We seek the pressure at which AlB5N6 (Amm2) has a density of 2.66 g/cm³, to within 0.02 g/cm³, and determine it with rev-vdW-DF2 calculations in Quantum ESPRESSO. We are restricted to the settings 0, 2, 4 and 8 GPa, since these are the only ones for which calculations can be run.

The search starts at 0 GPa, where the calculation gives 2.31 g/cm³.

It helps here to recall that pressure raises the density. The value obtained so far is too low, so the next run uses 4 GPa, on the side this indicates, and yields 2.52 g/cm³.

A straight line through the last two points meets the target at about 6.7 GPa. The nearest available setting, 8 GPa, yields 2.66 g/cm³.

The result meets the target of 2.66 g/cm³ within the tolerance, which ends the search after three runs.